Finding the biaxial strain in the (001) plane that gives Cu3Au (Cu3Au type) a chosen volume per atom

At what biaxial strain in the (001) plane does the volume per atom of Cu3Au (Cu3Au type) reach 13.17 Å³, within 0.01 Å³? Calculations with r2SCAN in the unnamed plane-wave code answer this. For this search, the available settings are 0, +1.2, +2.4 and +3.6 %. Values in between cannot be calculated.

At 0 %, the first run gives 13.01 Å³. Our value is too low. Because stretching a crystal usually gives it more volume, the search moves toward +1.2 %. That run gives 13.10 Å³. A straight line through the last two runs reaches the target near +2.1 %. The closest available setting is +2.4 %. It gives 13.17 Å³. This is within the tolerance. The search ends.